The question is at which biaxial strain in the (001) plane the density of NiSi2 (fluorite) reaches 4.935 g/cm³, within 0.004 g/cm³. This is answered by calculations with r2SCAN in VASP. Runs can only be performed at the following settings: -1.5, -0.75, 0, +0.75 and +1.5 %.

The initial run was done at +0.75 % and yields 4.874 g/cm³.

The value so far is too low. Since stretching a crystal usually lowers its density, the next run uses -0.75 %, which gives 4.905 g/cm³.

A straight line through the last two runs reaches the target at about -2.20 %. The nearest available setting is -1.5 %, which gives 4.934 g/cm³.

That lies within the tolerance, and no further runs were needed.

All runs described above are listed below in the order in which they were carried out.

```
strain (%)  density (g/cm³)
0.75                  4.874
-0.75                 4.905
-1.5                  4.934
```